**Looking through crystals that contain aluminium for a suitable density**

The task is to find which of 10 crystals that contain aluminium comes to a density of 3.4 g/cm³, allowing 0.2 g/cm³. The candidates are calculated with PBEsol in VASP, one at a time.

Before the search starts, the mean atomic mass of each candidate is known. The values are given below.

| candidate | structure | mean atomic mass (u) |
|---|---|---|
| Al3Ga2In3N8 | Pm | 42.3 |
| Al5GaAs2N4 | P31m | 34.2 |
| Al6AsP5 | Pm | 32.6 |
| YAl3Ni | Pnma | 45.7 |
| ScAlAsP | Cc | 44.5 |
| Al2GaBSb3N | Amm2 | 64.2 |
| AlMoB | Cmcm | 44.6 |
| Hf2NbAlO8 | Cmm2 | 50.4 |
| Al2Co6C | P4/mmm | 46.6 |
| AlC2N | Pmm2 | 16.3 |

Previous results for crystals that contain aluminium indicate that the density is mostly higher where the mean atomic mass is higher. This relation guided the search. Starting with AlMoB, the density comes out as 6.4 g/cm³. This is too high, so the next candidate has a lower mean atomic mass: AlC2N, with 16.3 u. It gives 3.3 g/cm³. This result is close enough to the target of 3.4 g/cm³, so the search ends with this crystal after two runs.